Looking through films that contain tin to match a required ionisation energy

The task was to find which of 14 films that contain tin had an ionisation energy of 5.403 eV, within 0.090 eV. The ionisation energy was calculated with r2SCAN in VASP for one candidate at a time. The following table gives the mean nearest-neighbour distance of the candidates, which had been calculated earlier.

\begin{tabular}{lrrr}
\hline
candidate & crystal structure & film & mean nearest-neighbour distance (Å) \\
\hline
SnS2(001) & Fd-3m & 7.8 Å & 2.5160 \\
SnSe(001) & rock salt & 6.0 Å & 2.6856 \\
CdSnPbTe3(11-20) & P3m1 & 4.4 Å & 2.9092 \\
CdSn2As2(11-20) & R-3m & 6.1 Å & 2.6884 \\
BaSnS2(010) & P2\_1/c & 18.1 Å & 2.6988 \\
SnPb2Te2Se(100) & Imm2 & 4.4 Å & 2.8833 \\
ZnSnSb2(110) & I-42d & 4.4 Å & 2.6665 \\
TiSnS4(110) & Imma & 10.0 Å & 2.3830 \\
MgSnAs2(110) & I-42d & 10.8 Å & 2.5847 \\
SnPb4Te3S2(11-20) & R-3m & 8.8 Å & 2.8703 \\
SnPb4S5(010) & Immm & 11.6 Å & 2.6751 \\
HfSnO4(100) & P2\_1/m & 11.3 Å & 1.9855 \\
ZnSnAs2(110) & I-42d & 6.2 Å & 2.4882 \\
Sn3N4(0001) & P6\_3/m & 5.2 Å & 2.0047 \\
\hline
\end{tabular}

For films that contain tin, earlier results had shown that a larger mean nearest-neighbour distance mostly went with a lower ionisation energy. The next candidate was chosen with this in mind.

1. For the first candidate, SnPb4Te3S2(11-20), the ionisation energy was 4.799 eV.
2. To bring the value up, a candidate with a smaller mean nearest-neighbour distance was needed. The choice was SnSe(001), at 2.6856 Å, and its result was 4.408 eV.
3. With SnSe(001), the value moved away from the target instead of toward it. This showed that the mean nearest-neighbour distance alone did not decide the result, and the search was continued. Because the result was too low, the search turned to a smaller mean nearest-neighbour distance. TiSnS4(110), with a mean nearest-neighbour distance of 2.3830 Å, gave 6.497 eV.
4. From a straight line through the last two results, the target corresponded to a mean nearest-neighbour distance of about 2.5415 Å. Among the candidates left, SnS2(001) was nearest at 2.5160 Å. Its result was 6.209 eV.
5. The value was too high. The next candidate therefore had a larger mean nearest-neighbour distance: SnPb4S5(010), with 2.6751 Å, which gave 4.408 eV.
6. A linear estimate based on the last two results gave a mean nearest-neighbour distance of about 2.5872 Å. The closest remaining candidate, MgSnAs2(110) at 2.5847 Å, gave 5.407 eV.

This was the crystal that was being looked for, so the search ended.